**Progress on a search of crystals of space group Immm by band gap**

Among 10 crystals of space group Immm, we want one with a band gap of 1.93 eV, accepting a deviation of up to 0.10 eV. The candidates are run one by one with PBE in FLEUR. Before these calculations, the structures had already been relaxed with LDA.

The mean atomic mass is already known for each candidate and is listed in the table below.

| candidate | mean atomic mass (u) |
|---|---|
| TaNb2CN2 | 68 |
| SiGeSn2O8 | 39 |
| Bi4Te3S3 | 131 |
| Ta2VC3 | 75 |
| Zr2GeSnO8 | 42 |
| TiGeO4 | 31 |
| Rb2PdTe2 | 107 |
| CaMg4O5 | 22 |
| Zr2HfTiO8 | 45 |
| NiIr2Si6 | 68 |

Within crystals of space group Immm, earlier results link a higher mean atomic mass to a smaller band gap in most cases. This relation shapes the choice of candidates. For the first candidate, Rb2PdTe2, the result is 0.58 eV. That is too low, so the next candidate should have a lower mean atomic mass. We chose Ta2VC3, whose mean atomic mass is 75 u, and it gives 0.00 eV. This is a step away from the target. Ta2VC3 does not follow the rule of thumb, so the mean atomic mass cannot be the whole story. Since the value is too low, we picked SiGeSn2O8, which has a lower mean atomic mass of 39 u. The result is 1.85 eV. That matches the target of 1.93 eV within the tolerance, and the search ends after three runs.